# Searching among crystals that contain tellurium for a given basal-plane product of resistivity and mean free path

The target is a basal-plane product of resistivity and mean free path of 14.800 ×10⁻¹⁶ Ω m², within 2.000 ×10⁻¹⁶ Ω m², among 13 crystals that contain tellurium. Each candidate is calculated separately with r2SCAN in the unnamed code. Known values of volume per atom from earlier calculations:

| candidate | volume per atom (Å³) |
|---|---|
| ZrTe (NiAs type) | 24.1 |
| PtTeSe (P3m1) | 23.8 |
| HfPdTe4 (P-3m1) | 29.8 |
| NiTeSe (P3m1) | 20.7 |
| Sc2GeTe (R-3m) | 23.4 |
| PdTeSe (P3m1) | 22.5 |
| Sc2TeSe (R-3m) | 22.8 |
| ZrPdTe4 (P-3m1) | 29.3 |
| NiTe (NiAs type) | 18.3 |
| CoTe2 (CdI2 type) | 23.1 |
| PtTe (NiAs type) | 21.9 |
| Sc2AsTe (R-3m) | 22.9 |
| AsTe2 (CdI2 type) | 28.0 |

In earlier results for crystals that contain tellurium, volume per atom and basal-plane product of resistivity and mean free path mostly rise together, a larger volume per atom coming with a larger basal-plane product of resistivity and mean free path. The next candidate is chosen accordingly. The first result, for HfPdTe4, is 65.165 ×10⁻¹⁶ Ω m². The value is too high, so PtTe is tried next for its smaller volume per atom of 21.9 Å³. It gives 10.742 ×10⁻¹⁶ Ω m². A linear estimate from the last two results points to a volume per atom of about 22.5 Å³. The nearest remaining candidate is PdTeSe, at 22.5 Å³, which gives 15.139 ×10⁻¹⁶ Ω m². This is the crystal that was looked for, and the search ends.